Here we search for the biaxial strain in the (001) plane that gives Ge4TeSeS2 (Pm) a minimum direct gap of 0.60 eV, to within 0.01 eV. The calculations are done with rev-vdW-DF2, using VASP 6.6.1. The settings available to us are limited to -2, -1, 0, +1 and +2 %, so the search has to stay within these values.

As a starting point we choose 0 %, and the calculation gives 0.74 eV. This is too high. From one run alone we cannot tell which way to move, so a second run is made at +2 %. It gives 0.79 eV. The result moved away from the target, so we reverse the direction and run at -1 %. It gives 0.66 eV. A linear estimate from the last two runs puts the target at about -2.4 %. The nearest setting we can use is -2 %, which gives 0.60 eV. This is within the tolerance, so we stop. In total the search needed four runs.